The strain along [0001] under uniaxial stress is sought at which TiSiC2 (P6_3mc) has a volume per atom of 12.038 Å³, within 0.020 Å³, using calculations with PET-OMat-S in UPET. Runs could be performed at -3, -1.5, 0, +1.5 and +3 % and at no other settings.

The search starts at -1.5 %, which gives 11.823 Å³. Since stretching a crystal usually gives it more volume and the present value is too low, 0 % is the natural next setting. It yields 11.920 Å³.

By a linear estimate from the last two runs, the target lies at about +1.8 %. The nearest setting, +1.5 %, yields 12.029 Å³. With this value inside the tolerance, no further runs are needed.